At which share of Ga replaced by B does the volume per atom of AlGa2InP4 (Amm2) reach 21.6 Å³, within 0.2 Å³? I answer this question with r2SCAN calculations in VASP. For this question, I am limited to 0, 25, 50, 75 and 100 %.

I begin at 25 %, which gives 20.4 Å³. The value is too low. With only one run I cannot tell in which direction to move, so I try 50 % next and obtain 19.1 Å³. Fitting a straight line through the two latest runs, I estimate 2 %. At 0 %, the closest setting available, the value is 21.6 Å³. This result lies within the tolerance of the target value, so no further run is needed.

I collect every run described above in the following table, in the order in which they were made.

| share replaced (%) | volume per atom (Å³) |
|---|---|
| 25 | 20.4 |
| 50 | 19.1 |
| 0 | 21.6 |